The aim is to find the biaxial strain in the (0001) plane that brings the minimum direct gap of AlIn3O6 (R3) to 1.43 eV, within a tolerance of 0.02 eV. The calculations are carried out with WC in SIESTA. Prior to these calculations, all structures had been relaxed using PBE. No settings other than -1.2, 0, +1.2 and +2.4 % could be computed in this series.

At 0 %, the result was 1.53 eV. The value exceeds the target, and one run alone does not indicate the direction. A second run at +2.4 % gave 1.29 eV. A straight line through the last two runs reaches the target at about +1.0 %. The nearest available setting, +1.2 %, gave 1.42 eV. The target is thus met within the tolerance, and the search concludes.